The task is to find the biaxial strain in the (110) plane that brings the phonon-limited electron mobility at 300 K normal to the strained plane of CdS (zinc blende) to 377.2 cm²/(V s), within 2.0 cm²/(V s). Each run is a PBEsol calculation in Quantum ESPRESSO 7.5. Mobilities combine HSE06 bands (VASP) with GGA electron–phonon couplings (Quantum ESPRESSO). Only the settings 0, +0.75, +1.5 and +2.25 % are open to us.

The first run, at 0 %, gives 384.6 cm²/(V s). The first run used an extreme setting. Its value is too high. Only settings on one side remain. The next run uses +0.75 %. It gives 375.9 cm²/(V s). The result is close enough to 377.2 cm²/(V s). The search is complete after two runs.